### Which of the crystals of space group Cm that contain arsenic has the wanted bulk modulus

Target: bulk modulus equal to 123 GPa within 1 GPa, among 8 crystals of space group Cm that contain arsenic. Method PBE, code GPAW, one candidate per run.

Known formation energies from earlier calculations, per candidate:

| candidate | formation energy (eV/atom) |
|---|---|
| Al4SbAsP2 | -0.43 |
| GaInAs2 | -0.29 |
| AlGa5As6 | -0.37 |
| Al2GaSbAs2 | -0.33 |
| AlGa3Bi2As2 | -0.15 |
| Al2SbAs | -0.31 |
| Al4Sb2AsP | -0.33 |
| NbVAs4 | -0.46 |

The choice is guided by earlier results for crystals of space group Cm that contain arsenic, where a higher formation energy mostly came with a lower bulk modulus. The first run, for Al2SbAs, gives 57 GPa. Below target, so the next candidate has a lower formation energy: NbVAs4 at -0.46 eV/atom. It gives 123 GPa. That is close enough to 123 GPa to be within the tolerance, so this crystal is the one sought.